Target: a minimum direct gap of 7.062 eV for SrF2 (Pnma), within 0.040 eV, set by thickness of a film with (001) faces. Runs use PBEsol in GPAW 26.7.0. Calculations are available only at 3.7, 7.4, 11.1 and 14.8 Å.

Starting at 11.1 Å gives 6.279 eV.

The value is too low. With only one run, the direction is unknown, so 3.7 Å is tried next and gives 7.075 eV.

The result is within the tolerance, so the search stops here, after two runs.